The question here is which of 9 crystals of space group C2 has a formation energy of -0.38 eV/atom, within 0.06 eV/atom. I calculated the formation energy for one candidate at a time with PBEsol in Quantum ESPRESSO. The candidates and their known mean atomic masses are as follows.

| candidate | mean atomic mass (u) |
|---|---|
| AuAsP2O7 | 41 |
| MgZn2O3 | 34 |
| YSc2AlN4 | 33 |
| ZrSiGe2O8 | 33 |
| Re2N3F3 | 59 |
| Ti7CrCN3 | 37 |
| TaNb3Sb4 | 118 |
| B5As2P3 | 30 |
| ZrTiNb4N6 | 50 |

The choice was guided by earlier results for crystals of space group C2, in which a higher mean atomic mass mostly came with a higher formation energy.

A first calculation for ZrTiNb4N6 gave -1.47 eV/atom. With the result too low, a higher mean atomic mass was called for, and TaNb3Sb4 (118 u) came next, giving -0.17 eV/atom. The value was too high. Re2N3F3 has a lower mean atomic mass (59 u) and gave -0.91 eV/atom. The search ended without a match. From the results so far and the rule that guided the search, the wanted crystal should have a mean atomic mass between 59 u and 118 u, yet none of the untried candidates falls in that range. The closest result was that of TaNb3Sb4, at -0.17 eV/atom.